The question here concerns AlGa5P6 (Pm): for what biaxial strain in the (001) plane is its density equal to 3.80 g/cm³, within 0.02 g/cm³? I address it with PET-OMat-S, as implemented in UPET. The available data are limited to the settings -3, -1.5, 0, +1.5 and +3 %.

At 0 %, the starting point, the result is 3.72 g/cm³. The value so far is too low. Since stretching a crystal usually lowers its density, I move to −1.5 %, which gives 3.81 g/cm³. This lies within the tolerance of the target, so I end the search here, after two runs.